At which pressure does Al2InSb3 (P3m1) have a minimum direct gap of 0.66 eV? A deviation of up to 0.02 eV is accepted. The search uses PBEsol calculations run in VASP. The set of accessible settings is limited to 0, 1.5, 3 and 4.5 GPa.

Run 1: 4.5 GPa. Result: 0.98 eV. The first run used a setting at one end of the range. Its result was too high. Only settings on one side now remain. The next run uses 1.5 GPa. It gives 0.83 eV. The target is still ahead in the same direction. The run at 0 GPa gives 0.65 eV. The condition is fulfilled. No further runs are needed. Interpolation between the runs places the exact value of 0.66 eV at about 0.08 GPa.